# Screening films that contain oxygen for a target electron affinity

The aim is to identify, among 16 films that contain oxygen, a crystal whose electron affinity is 3.48 eV within 0.20 eV. Candidates are calculated sequentially with AM05, using SIESTA 5.4.2. The crystal structures had been relaxed beforehand with PBEsol. Earlier calculations give the following values of band gap for the candidates.

<table>
<tr><th>candidate</th><th>crystal structure</th><th>film</th><th>band gap (eV)</th></tr>
<tr><td>Ba2CaB2O6(100)</td><td>C2/m</td><td>4.2 Å</td><td>2.67</td></tr>
<tr><td>Al2O3(11-20)</td><td>R3m</td><td>4.5 Å</td><td>2.87</td></tr>
<tr><td>NbCuO3(11-20)</td><td>R-3c</td><td>7.7 Å</td><td>0.97</td></tr>
<tr><td>Lu2Si2O7(110)</td><td>C2/m</td><td>5.3 Å</td><td>3.68</td></tr>
<tr><td>SiO2(100)</td><td>rutile</td><td>14.7 Å</td><td>4.47</td></tr>
<tr><td>InHO2(100)</td><td>Pmn2_1</td><td>9.9 Å</td><td>1.65</td></tr>
<tr><td>BeO(10-10)</td><td>wurtzite</td><td>7.0 Å</td><td>6.12</td></tr>
<tr><td>NbCrO4(100)</td><td>I-4m2</td><td>3.9 Å</td><td>0.38</td></tr>
<tr><td>Al3GaO6(0001)</td><td>–</td><td>9 Å, Ga at the surface</td><td>4.09</td></tr>
<tr><td>YTaO4(010)</td><td>P2/c</td><td>10.8 Å</td><td>4.07</td></tr>
<tr><td>SiGeAs2O(010)</td><td>Cc</td><td>6.3 Å</td><td>0.93</td></tr>
<tr><td>ZrHfO4(100)</td><td>Cmmm</td><td>10.2 Å</td><td>2.49</td></tr>
<tr><td>MgSnO2(010)</td><td>P2_1/m</td><td>7.0 Å</td><td>1.69</td></tr>
<tr><td>Zn2GeSn2O8(100)</td><td>C2/m</td><td>15.6 Å</td><td>1.78</td></tr>
<tr><td>Ge2PNO(010)</td><td>Cc</td><td>6.2 Å</td><td>1.32</td></tr>
<tr><td>CdSnO3(11-20)</td><td>R-3</td><td>8.2 Å</td><td>1.23</td></tr>
</table>

Among films that contain oxygen, a larger band gap has in earlier results mostly gone with a smaller electron affinity, and the choice is made accordingly. Starting with ZrHfO4(100), the calculated electron affinity is 4.27 eV. With the value too high, the next choice is Lu2Si2O7(110), whose band gap of 3.68 eV is larger. The calculation gives 2.57 eV. From the last two results, a linear estimate locates the target at a band gap of about 3.04 eV. Al2O3(11-20), at 2.87 eV, is the closest candidate left and gives 3.54 eV. This meets the target within the tolerance, and the crystal sought is thus identified.